## Searching among crystals that contain tellurium for a chosen minimum direct gap

Here we search 10 crystals that contain tellurium for a minimum direct gap of 1.0 eV, allowing 0.1 eV. The calculations use WC in Quantum ESPRESSO 7.5 and treat one candidate at a time. Below, the candidates are listed with their mean atomic mass, which we know beforehand.

\begin{tabular}{lr}
\hline
candidate & mean atomic mass (u) \\
\hline
MgTe (wurtzite) & 75.95 \\
HgTe (P3\_221) & 164.09 \\
YAgTeS (Pmm2) & 89.11 \\
MgZnTe2 (P3m1) & 86.22 \\
BeTe (wurtzite) & 68.31 \\
LiTaTe2 (P6\_3/mmc) & 110.77 \\
ZnTe (zinc blende) & 96.49 \\
Cd2TeS (P-4m2) & 96.12 \\
LiTeH (Pmc2\_1) & 45.18 \\
Na2Te (P6\_3/mmc) & 57.86 \\
\hline
\end{tabular}

For crystals that contain tellurium, earlier results suggest a simple trend: the mean atomic mass and the minimum direct gap tend to move in opposite directions, so a higher mean atomic mass mostly means a smaller minimum direct gap. We let this trend guide the search.

For HgTe, the first crystal we calculate, the minimum direct gap is 0.6 eV. We are below the target, and a crystal with a lower mean atomic mass comes next: LiTaTe2, at 110.77 u. Its result is 1.0 eV. The result lies within the tolerance, which makes this the crystal sought. No further candidates need to be checked.